# Selecting among crystals of space group C2/m by Fermi velocity

We look for a crystal with a Fermi velocity of 5.86 ×10⁵ m/s, within 0.30 ×10⁵ m/s, among 13 crystals of space group C2/m. Candidates are calculated one at a time with PBEsol, using GPAW. From earlier calculations, the volume per atom is already known for each candidate. The values are as follows.

<table>
<tr><th>candidate</th><th>volume per atom (Å³)</th></tr>
<tr><td>AlPb</td><td>23.84</td></tr>
<tr><td>InPb</td><td>27.62</td></tr>
<tr><td>TiAl</td><td>15.88</td></tr>
<tr><td>CoNi3</td><td>10.44</td></tr>
<tr><td>TaNbW2</td><td>16.46</td></tr>
<tr><td>Al3Pt</td><td>15.27</td></tr>
<tr><td>NbAl</td><td>16.64</td></tr>
<tr><td>GaPb</td><td>24.00</td></tr>
<tr><td>Pd2RhIr</td><td>14.15</td></tr>
<tr><td>TaNbRe2</td><td>15.86</td></tr>
<tr><td>CoCu</td><td>10.95</td></tr>
<tr><td>Al3Cu</td><td>14.83</td></tr>
<tr><td>Al3Ir</td><td>14.52</td></tr>
</table>

Since earlier results for crystals of space group C2/m mostly pair a larger volume per atom with a higher Fermi velocity, the volume per atom of each candidate serves as a guide to its Fermi velocity.

Starting with Al3Pt, the calculated Fermi velocity is 8.03 ×10⁵ m/s.

This is too high, so the next candidate has a smaller volume per atom: CoCu, whose volume per atom is 10.95 Å³. It gives 3.07 ×10⁵ m/s.

A linear estimate from the last two results places the target near a volume per atom of 13.38 Å³. The closest remaining candidate is Pd2RhIr (14.15 Å³), which gives 3.41 ×10⁵ m/s.

This is too low, so the next candidate has a larger volume per atom: Al3Cu, whose volume per atom is 14.83 Å³. It gives 11.03 ×10⁵ m/s.

Since the value is too high, the next choice is Al3Ir, with a smaller volume per atom of 14.52 Å³. The result is 5.95 ×10⁵ m/s.

This crystal meets the requirement, and the search ends here.